Goal: find the share of Zn replaced by Hg at which ZnS (zinc blende) has a density of 6.7 g/cm³, within 0.2 g/cm³. We use PET-OMat-S calculations in UPET 0.3.1. Values are available at 0, 25, 50, 75 and 100 %. Other settings have no entries.

At 50 %, the first run gives 5.9 g/cm³.

The result is below the target. A second run at 25 % shows the direction. It gives 5.0 g/cm³.

A linear estimate from the last two runs gives about 72 %. We run at the nearest setting, 75 %, and get 6.6 g/cm³.

This is close enough to 6.7 g/cm³. The search is complete.

Below is the full list of runs, in the order they were made.

| share replaced (%) | density (g/cm³) |
|---|---|
| 50 | 5.9 |
| 25 | 5.0 |
| 75 | 6.6 |